Screening crystals that contain nitrogen by their density

The task is to find, among 16 crystals that contain nitrogen, a crystal with a density of 2.4 g/cm³, give or take 0.2 g/cm³. Calculations with PBE, carried out in VASP, are made for one candidate after another.

Each candidate's mean atomic mass, known beforehand, appears in the table that follows.

```
candidate    structure  mean atomic mass (u)
BN              P4_132                  12.4
Ga3P2N            Imm2                  47.5
GaN          rock salt                  41.9
BeB3N3            P6mm                  11.9
Ca3TiN3         P2_1/m                  30.0
Rb2AuPtC6N6      Fm-3m                  44.9
Nb2MoN3          P-62m                  54.0
BeWN4           I4_1/a                  41.5
Ga3InN4           P3m1                  47.5
CaSc2N2         P4/mbm                  31.6
Ga4P3N           P-4m2                  48.2
V3AlN4           P-43m                  29.5
ZnSnN2           I-42d                  53.0
Mg3TiN3          Pm-3m                  23.3
In3PN2            Cmmm                  67.2
ZnGe2N2           P6mm                  47.7
```

Among crystals that contain nitrogen, a higher mean atomic mass has mostly gone together with a higher density in earlier results, and the search uses this to decide which candidate to try. Our first calculation is for Ga3P2N, and it returns a density of 4.5 g/cm³. Since the value lies above the target, we turn to a crystal with a lower mean atomic mass, namely CaSc2N2 with 31.6 u, and obtain 3.9 g/cm³. That result is too high, so a crystal with a lower mean atomic mass comes next: Mg3TiN3, whose mean atomic mass is 23.3 u. It gives 3.4 g/cm³. Because the last value is too high, the next candidate should have a lower mean atomic mass. BN, at 12.4 u, is chosen and yields 2.3 g/cm³. This crystal is therefore the one the search was looking for.